### Target volume per atom of Nb2Pd3Se8 (Pbam): search over the strain along [100] under uniaxial stress

At which strain along [100] under uniaxial stress does Nb2Pd3Se8 (Pbam) reach a volume per atom of 21.25 Å³, within 0.02 Å³? This is answered with PET-OMat-S+D3(BJ) calculations in UPET. Only the settings -3.6, -2.4, -1.2 and 0 % are available for calculation.

Starting at -2.4 %, the result is 21.37 Å³. The last result was too high. The relevant physical fact is that stretching a crystal usually gives it more volume. Accordingly, -3.6 % was chosen next. This run gave 21.25 Å³. The target is met within the tolerance. The search ends with this run.